This search determines the biaxial strain in the (001) plane that brings the in-plane stress of AlInAsN (Pmm2) to 1.026 GPa, within 0.200 GPa. Calculations use PBE and are performed in VASP 6.6.1. Runs are available only at the following settings: -1.5, -0.75, +0.75 and +1.5 %.

The initial calculation at -1.5 % yields -1.983 GPa. As more stretching needs more tensile stress, a value that is too low indicates on which side to continue. The next run uses -0.75 % and yields -0.965 GPa. From a linear estimate the target lies at about +0.72 %. At +0.75 %, the nearest available setting, the value is 0.919 GPa. This is within the tolerance, and the search ends.